A target mean nearest-neighbour distance among crystals of space group R3m

Calculations with WC in SIESTA are run on 9 crystals of space group R3m in turn. The aim is a mean nearest-neighbour distance of 2.667 Å. The tolerance is 0.030 Å. The table below gives the known mean atomic mass of each candidate.

| candidate | mean atomic mass (u) |
|---|---|
| ZrTiPb2O6 | 65 |
| MgGeN2 | 31 |
| CdCuO2 | 52 |
| Zn2TeS | 73 |
| Ga3BSb4 | 88 |
| CuCSN | 30 |
| Li4ZnIn2Co | 48 |
| MgPbS2 | 74 |
| AlGa3Sb4 | 90 |

In earlier results for crystals of space group R3m, the mean atomic mass and the mean nearest-neighbour distance mostly rise together. Candidates with a higher mean atomic mass are therefore expected to have a larger mean nearest-neighbour distance. This guides the choice.

1. The first calculation is for Ga3BSb4. The mean nearest-neighbour distance is 2.519 Å.
2. The result lies below the target. The search moves to a higher mean atomic mass. The next candidate is AlGa3Sb4, with 90 u. It yields 2.667 Å.

This crystal is the one that was looked for. The search ends here.